## Picking a crystal from sulfur-doped crystals by its maximum gap near the Fermi level

In this example we had 10 sulfur-doped crystals and wanted to find one with a maximum gap near the Fermi level of 2.07 eV, within 0.07 eV. We calculated the maximum gap near the Fermi level with r2SCAN+D3(BJ) in VASP 6.6.1, one candidate at a time.

The following table shows the distance to the site's neighbours for each candidate, taken from earlier calculations.

\begin{tabular}{lrrr}
\hline
candidate & crystal structure & defect & mean distance to neighbours (Å) \\
\hline
HgSe & P3\_221 & S-doped, cell of 24 atoms & 2.413 \\
AgIO4 & I-42m & S-doped, cell of 24 atoms & 1.486 \\
SiSe2 & Ibam & S-doped, cell of 36 atoms & 2.140 \\
Ga2TeSe & P6\_3mc & S-doped, cell of 32 atoms & 2.410 \\
GaTe & P6\_3/mmc & S-doped, cell of 32 atoms & 2.405 \\
MoSe2 & R3m & S-doped, cell of 36 atoms & 2.403 \\
H6C6Br3N & P2\_1/m & S-doped, cell of 32 atoms & 1.697 \\
ZrHf3Se8 & P2/m & S-doped, cell of 24 atoms & 2.537 \\
SnSe2 & CdI2 type & S-doped, cell of 27 atoms & 2.602 \\
Si3N4 & P6\_3/m & S-doped, cell of 42 atoms & 2.158 \\
\hline
\end{tabular}

Among sulfur-doped crystals, a larger distance to the site's neighbours had mostly gone together with a smaller maximum gap near the Fermi level in earlier results. This pattern helped us decide which candidate to try.

The first candidate was S-doped GaTe, and its maximum gap near the Fermi level came out as 0.48 eV.

This was too low, so next we chose a crystal with a smaller distance to the site's neighbours: S-doped H6C6Br3N, whose distance to the site's neighbours is 1.697 Å. It gave 2.41 eV.

Since the value was too high, the next candidate needed a larger distance to the site's neighbours. We took S-doped SiSe2 (2.140 Å), which gave 2.08 eV.

The value lay within the tolerance, so this crystal was the one, and the search was complete after three runs.